Target: a minimum optical phonon frequency of 91.84 cm⁻¹, within 5.00 cm⁻¹. Candidates: 13 crystals of three elements. Method: PBE+D3(BJ) in CP2K, one calculation at a time.

We start from known values. Earlier calculations give the following bulk modulus for the candidates:

| candidate | bulk modulus (GPa) |
|---|---|
| AlInP2 (P-4m2) | 75.80 |
| BiSbSe3 (R3m) | 41.49 |
| Al5Sb3As2 (I-4m2) | 60.19 |
| Sn2SeS3 (P3m1) | 37.85 |
| GaInSb2 (R3m) | 44.21 |
| GaIn2Sb3 (I-4m2) | 43.52 |
| GaInSb2 (P3m1) | 44.01 |
| LiAgS (half-Heusler) | 60.92 |
| SnPbI4 (P2/m) | 14.13 |
| AlInAs2 (P-4m2) | 62.97 |
| Al2AsP (Pmn2_1) | 79.58 |
| ZnSiN2 (P3m1) | 175.47 |
| K2BaS2 (P-3m1) | 27.80 |

For crystals of three elements, a higher bulk modulus mostly goes with a higher minimum optical phonon frequency. We use this to pick the next candidate.

1. GaInSb2 (P3m1) is calculated first. It gives 59.05 cm⁻¹.
2. The result is below the target. So the next pick is Al2AsP, with a higher bulk modulus of 79.58 GPa. It gives 88.74 cm⁻¹.

The result is within the tolerance. The search ends with this crystal.